Screening of crystals that contain sulfur for a given volume per atom

From a set of 15 crystals that contain sulfur, a crystal with a volume per atom of 10.0 Å³, within 0.5 Å³, is to be found. For this, PBE+D3(BJ) calculations in VASP are carried out on one candidate after another. The following table lists the candidates with their previously known mean atomic mass.

| candidate | structure | mean atomic mass (u) |
|---|---|---|
| WS2 | Pmc2_1 | 82.65 |
| Ca2PtS2 | P-3m1 | 67.87 |
| Be2TeS2 | P-4m2 | 41.95 |
| CaS | rock salt | 36.07 |
| SnS | Pnma | 75.38 |
| H7C2SN | Cc | 7.01 |
| CdS | P3m1 | 72.23 |
| CdS | rock salt | 72.23 |
| CrSBr | Pmmn | 54.65 |
| MoS2 | R3m | 53.36 |
| Ga8Se3S5 | Pm | 59.69 |
| Li3HS | Pm-3m | 10.78 |
| TiS2 | CdI2 type | 37.33 |
| PCS4 | I4/mmm | 28.54 |
| ZnS | P6_3mc | 48.72 |

Earlier results show a trend for crystals that contain sulfur: those with a higher mean atomic mass mostly have a larger volume per atom. Candidates are chosen with this in mind.

1. The first calculation concerns Ca2PtS2. Its volume per atom comes out at 21.7 Å³.
2. Because the result lies above the target, the choice falls on a crystal with a lower mean atomic mass, namely H7C2SN (7.01 u). The calculated value is 9.4 Å³.
3. Joining the last two results by a straight line places the target near a mean atomic mass of 9.98 u. Among the candidates left, Li3HS (10.78 u) is the closest, and its calculation yields 10.0 Å³.

This satisfies the tolerance, so the crystal is the one sought. The search required three runs in total.